To find a crystal among 11 crystals of space group Cmc2_1 with a minimum optical phonon frequency of 161.91 cm⁻¹ to within 6.00 cm⁻¹, sequential PET-OMAD-S calculations were carried out in UPET. Earlier calculations had provided the bulk modulus for every candidate, as summarised in the following table.

```
candidate  bulk modulus (GPa)
MoAsP                     165
Si2P2O                     32
Al2O3                      98
Si2As2O                    32
Si2N2O                    127
LiSnSb                     36
Mg2CdSeS2                  54
Sc2AlN3                   164
Mg2HgSe2S                  49
Cu2SiO3                    61
CdHg2SeS2                  56
```

Among crystals of space group Cmc2_1, a higher bulk modulus had mostly gone with a higher minimum optical phonon frequency in earlier results, and this was used to select the next candidate.

We began with Cu2SiO3, which gave 52.91 cm⁻¹. The value lay below the target, and the search moved to a higher bulk modulus. The candidate Si2N2O, with a bulk modulus of 127 GPa, gave 179.74 cm⁻¹. As the result was too high, Al2O3 followed, with a lower bulk modulus of 98 GPa. It gave 160.35 cm⁻¹. This crystal was therefore identified as the one sought, and the search ended after three runs.